Goal: among 9 crystals of space group Cm, find one with a density of 4.12 g/cm³ (tolerance 0.20 g/cm³). Each candidate is calculated separately in VASP at the PBEsol level. Known mean atomic masses of the candidates:

```
candidate,mean atomic mass (u)
GaSn11,114.6
Ta3Si4Ge2C5,61.5
Lu3AlO6,64.8
Ge5Te2Se2S,80.8
AlGa2In2As2P3,63.9
AlB3As2P2,33.9
Mg2ZnHgSe4,78.8
In4I2BrCl,103.6
W3Mo2N5,81.3
```

Among crystals of space group Cm, a higher mean atomic mass mostly goes with a higher density, according to earlier results. The choice follows this. First candidate: W3Mo2N5, with a density of 13.46 g/cm³. The result is above target. Next comes Ta3Si4Ge2C5, whose mean atomic mass is lower at 61.5 u, and it gives 8.31 g/cm³. Since the value is too high, a crystal with a lower mean atomic mass is chosen next. This is AlB3As2P2, with 33.9 u, and it gives 3.86 g/cm³. Nothing found. The rule and the results so far put the wanted mean atomic mass between 33.9 u and 61.5 u. No candidate left untried lies in that window. Nearest was AlB3As2P2, at 3.86 g/cm³.